Finding the pressure that gives B13N2 (R-3m) a set volume per atom

We want the pressure at which the volume per atom of B13N2 (R-3m) reaches 6.80 Å³, within 0.04 Å³. PBEsol calculations in VASP 6.6.1 answer this. We restrict the search to the settings we can compute, which are 0, 4, 8 and 16 GPa.

Run one uses 8 GPa and yields 6.90 Å³.

Here pressure lowers the volume per atom. Our result is too high, so 16 GPa is the sensible next step. It yields 6.71 Å³.

Two neighbouring settings, 8 GPa and 16 GPa, enclose the target of 6.80 Å³. Still, both results miss the tolerance, and no setting lies between them. We take 16 GPa as the closest, at 6.71 Å³. The straight-line estimate for the target is about 12.2 GPa.